# Selecting among crystals with the rock-salt structure by elastic constant C12

Which of 13 crystals with the rock-salt structure has an elastic constant C12 of 172.22 GPa, within 6.00 GPa? We answer this by calculating the elastic constant C12 of one candidate after another with MACE-MPA-0 in MACE.

The following table lists the mean nearest-neighbour distance of the candidates, taken from earlier calculations.

| candidate | mean nearest-neighbour distance (Å) |
|---|---|
| NaH | 2.43 |
| HfN | 2.27 |
| YSb | 3.11 |
| ScN | 2.26 |
| LiBr | 2.76 |
| BN | 1.74 |
| CdTe | 3.07 |
| ZnTe | 2.88 |
| ScP | 2.66 |
| ScC | 2.34 |
| InAs | 2.86 |
| MgS | 2.61 |
| ZnS | 2.55 |

Among crystals with the rock-salt structure, a larger mean nearest-neighbour distance mostly goes with a lower elastic constant C12, according to earlier results. The search uses this trend.

For ZnS, the first candidate, the elastic constant C12 comes out as 61.01 GPa. The value is too low. We therefore turn to HfN, whose mean nearest-neighbour distance is smaller at 2.27 Å, and obtain 172.24 GPa. This crystal meets the target, and no further candidates are examined.